## Picking a crystal with a set elastic constant C11 from crystals that contain boron

Among 11 crystals that contain boron, we look for one with an elastic constant C11 of 104 GPa, within 10 GPa, calculating each candidate separately with PET-OMAD-S in UPET 0.3.1. For each candidate, the mean nearest-neighbour distance is already available from earlier calculations.

| candidate | structure | mean nearest-neighbour distance (Å) |
|---|---|---|
| GaBP2 | R3m | 2.07 |
| In2BBi2P | I-4m2 | 2.50 |
| BNO4 | I-4 | 1.39 |
| Cd3Pb3B2C2 | P-6m2 | 2.38 |
| Ge2B13 | R-3m | 1.80 |
| InBO3 | R-3c | 1.54 |
| Al6GaBSb8 | P-42m | 2.55 |
| MgB2 | P6/mmm | 2.01 |
| AlB5Sb6 | P3m1 | 2.29 |
| TaB2 | P6/mmm | 2.00 |
| AlBSbP | R3m | 2.14 |

The choice here is guided by earlier results for crystals that contain boron: a larger mean nearest-neighbour distance mostly comes with a lower elastic constant C11. The search begins with AlBSbP. Its elastic constant C11 is 163 GPa. The result lies above the target. The next candidate therefore has a larger mean nearest-neighbour distance: Cd3Pb3B2C2, at 2.38 Å, which gives 104 GPa. The result is close enough to 104 GPa, so this crystal is the one the search was looking for.